The aim was to find, among 10 films with (0001) faces, a crystal with a work function of 4.246 eV within 0.090 eV. Calculations used PBE in Quantum ESPRESSO, one candidate after another.

The candidates and their mean nearest-neighbour distance, taken from earlier calculations, are given below.

```
candidate     crystal structure                     film  mean nearest-neighbour distance (Å)
Tl(0001)                    hcp                   11.1 Å                                3.394
Ru(0001)                    hcp                    4.3 Å                                2.533
Pd(0001)               P6_3/mmc                   15.8 Å                                2.788
GaBP2(0001)                   –   13 Å, B at the surface                                2.263
Sn3N4(0001)              P6_3/m                    5.2 Å                                2.029
Au(0001)                    hcp                    7.3 Å                                2.921
La3Y(0001)             P6_3/mmc                    9.0 Å                                3.648
Ag2Au(0001)           CdI2 type                   14.5 Å                                2.923
Ge2Pb3(0001)                  –  15 Å, Ge at the surface                                3.155
Cu2Ir(0001)                   –  13 Å, Ir at the surface                                2.572
```

Among films with (0001) faces, a larger mean nearest-neighbour distance mostly goes with a smaller work function, according to earlier results. This trend guided the search.

1. We began with Au(0001), which gives 5.260 eV.
2. The result exceeds the target. Tl(0001), with its larger mean nearest-neighbour distance of 3.394 Å, gives 3.424 eV.
3. The linear estimate for the mean nearest-neighbour distance is 3.182 Å. Among those left, Ge2Pb3(0001) is closest, at 3.155 Å. Its value is 4.414 eV.

The search ended without a match. From the results so far and the search rule, the wanted crystal should have a mean nearest-neighbour distance between 3.155 Å and 3.394 Å. None of the untried candidates lies in this range. The closest result was that of Ge2Pb3(0001), with 4.414 eV.